For SrCaZrHfO6 (F-43m), which pressure brings the lattice parameter a to 8.174 Å, give or take 0.008 Å? We find out by running r2SCAN in VASP. In this set of calculations, runs are possible at 0, 3, 6 and 12 GPa and nowhere in between.

A first run at 0 GPa comes out at 8.221 Å. We are too high at the moment. Recall that pressure usually shortens the lattice parameters. Following that, we try 3 GPa next, which gives 8.175 Å. That is within the tolerance, so the search ends here after two runs.